The task is to find which of 9 films with (001) faces has an electron affinity of 3.00 eV, within 0.10 eV. We calculate the electron affinity one candidate at a time with optB88-vdW in SIESTA 5.4.2. The structures are relaxed with PBEsol first and then used as they are. For each candidate, the band gap is known from earlier calculations and appears in the following table.

\begin{tabular}{lrrr}
\hline
candidate & crystal structure & film & band gap (eV) \\
\hline
ZrGeO4(001) & I4\_1/a & 7.9 Å & 3.811 \\
Ge(001) & diamond & 8.5 Å, H-capped & 1.202 \\
Ta3N5(001) & Cmcm & 5.1 Å & 0.733 \\
Ba2PbO4(001) & I4/mmm & 13.3 Å & 1.544 \\
LaNbO4(001) & I4\_1/a & 8.6 Å & 3.840 \\
TiMoN2O2(001) & C2/m & 6.3 Å & 1.339 \\
Hf3TiO8(001) & Immm & 10.1 Å & 1.520 \\
TiO2(001) & Pnma & 18.0 Å & 2.665 \\
Y2O3(001) & P-42\_1c & 5.9 Å & 2.748 \\
\hline
\end{tabular}

Earlier results for films with (001) faces show that a larger band gap mostly goes with a smaller electron affinity. This guides the choice of the next candidate.

The first calculation, for ZrGeO4(001), returns an electron affinity of 3.81 eV. That is too high, so the next candidate has a larger band gap: LaNbO4(001), at 3.840 eV. It gives 2.99 eV. That value meets the target, which identifies this crystal and ends the search.